Which strain along [111] under uniaxial stress gives Al3Rh (Cu3Au type) the volume per atom we want?

The task is to find the strain along [111] under uniaxial stress at which Al3Rh (Cu3Au type) has a volume per atom of 14.402 Å³, within 0.009 Å³. I use rev-vdW-DF2 in CP2K for the calculations. Runs are available at -2, -1, 0, +1 and +2 % and at no other setting.

Starting at 0 %, I obtain 14.499 Å³.

The current result is too high. I use the fact that stretching a crystal usually gives it more volume to choose the side, and run -2 %. The result is 14.405 Å³.

That is within the tolerance, which ends the search.